## Search across crystals of space group P3m1 for a given mean nearest-neighbour distance

This workflow searches 13 crystals of space group P3m1 for a mean nearest-neighbour distance of 2.657 Å, accepting results within 0.020 Å. Each candidate is calculated in turn with r2SCAN in VASP 6.6.1.

The candidates, with their known values of mean atomic mass, are as follows.

| candidate | mean atomic mass (u) |
|---|---|
| MgCd2O3 | 49.52 |
| ZrVN2 | 42.55 |
| Zn5HgTe6 | 107.76 |
| Zr2HfCN2 | 66.83 |
| Ga3SbAs2 | 80.13 |
| Mn2Cd4Se3S3 | 74.38 |
| Ge5Pb3 | 123.09 |
| Mg2Hg2SeS3 | 78.12 |
| MgZrN2 | 35.89 |
| InB2SbP2 | 53.36 |
| GaCuSeS | 61.08 |
| TaW | 182.39 |
| Zr2CN | 52.12 |

In earlier results for crystals of space group P3m1, crystals whose mean atomic mass is higher mostly have a mean nearest-neighbour distance that is larger as well. This trend steers the search.

The calculation for Zr2HfCN2, the first candidate, yields a mean nearest-neighbour distance of 2.286 Å. The result lies below the target. We therefore move to a higher mean atomic mass and try Zn5HgTe6 (107.76 u), which gives 2.658 Å. The value is close enough to 2.657 Å, so this is the crystal required.